# Finding the wanted maximum zone-centre phonon frequency without LO shift among crystals with the spinel structure

Using PBEsol in VASP, we calculate the maximum zone-centre phonon frequency without LO shift of 13 crystals with the spinel structure one at a time until one lies within 20.0 cm⁻¹ of 567.6 cm⁻¹.

The following table gives the known mean atomic mass for each candidate.

| candidate | mean atomic mass (u) |
|---|---|
| ZnIn2O4 | 51.29 |
| MgAl2Se4 | 56.31 |
| Cr2CdS4 | 49.23 |
| Li2WO4 | 37.39 |
| Mg2GeO4 | 26.46 |
| Mg2SiS4 | 29.28 |
| CdAl2O4 | 32.91 |
| CaY2Se4 | 76.25 |
| Na2MoO4 | 29.42 |
| Sc2CdO4 | 38.05 |
| Mg2TiO4 | 22.92 |
| La2MgS4 | 61.48 |
| In2CdS4 | 67.18 |

Earlier results for crystals with the spinel structure suggest a rule. Those with a higher mean atomic mass mostly show a lower maximum zone-centre phonon frequency without LO shift, and this steers the choice. We start with In2CdS4 and obtain a maximum zone-centre phonon frequency without LO shift of 350.9 cm⁻¹. The result falls short of the target. We pick a crystal with a lower mean atomic mass, ZnIn2O4 at 51.29 u, and obtain 574.7 cm⁻¹. This is the crystal the search was looking for.